## Target effective electron mass among crystals that contain nitrogen

The aim is to find, among 14 crystals that contain nitrogen, a crystal whose effective electron mass is 0.313 mₑ within 0.030 mₑ. Each candidate is calculated in turn with vdW-DF in SIESTA 5.4.2.

The table below gives the band gap of each candidate. All values come from earlier calculations.

| candidate | band gap (eV) |
|---|---|
| Zr2CN4 (P-3m1) | 2.0 |
| ScBN2 (Pmma) | 0.6 |
| YSc3AlN5 (Cm) | 0.5 |
| Hf2CN4 (P-3m1) | 2.5 |
| Sc3AlInN5 (Cm) | 1.3 |
| Si2N2O (Cmc2_1) | 5.2 |
| Hf2N2O (Cmc2_1) | 3.3 |
| YScIn2N4 (Fmmm) | 1.0 |
| Ge2N2O (Cmc2_1) | 2.2 |
| Ti2CN4 (P-3m1) | 0.9 |
| B2PN (P-6m2) | 0.7 |
| ZnSiN2 (R3m) | 0.7 |
| AlB3N4 (P-43m) | 4.0 |
| Sc3AlGaN5 (Cm) | 1.0 |

We rely on a trend found in earlier results for crystals that contain nitrogen. A larger band gap there mostly comes with a larger effective electron mass. This trend informs which candidate to try.

The search starts with Sc3AlGaN5, which gives 0.426 mₑ. The value lies above the target. The next choice is YSc3AlN5, with a smaller band gap of 0.5 eV. It gives 0.303 mₑ. This value is within the tolerance. The search ends with this crystal, after two runs.